The aim is to find the share of Ir replaced by Ni at which the mean nearest-neighbour distance of Ir (fcc) reaches 2.692 Å, within 0.010 Å. Calculations with PBE in CP2K answer this. The available runs cover the settings 0, 25, 50, 75 and 100 %. No other setting can be run.

The search begins at 75 %, which gives 2.561 Å. The result lies below the target. To find the direction, a second run follows at 50 %, giving 2.602 Å. A larger step in the same direction is needed. The run at 0 % gives 2.732 Å. The last two runs suggest, by a linear estimate, a setting of about 15 %. The closest available one is 25 %. It gives 2.690 Å. The target was 2.692 Å, and this result lies within the tolerance. The search therefore ends.

The table that follows records each run in the sequence in which it was performed.

| share replaced (%) | mean nearest-neighbour distance (Å) |
|---|---|
| 75 | 2.561 |
| 50 | 2.602 |
| 0 | 2.732 |
| 25 | 2.690 |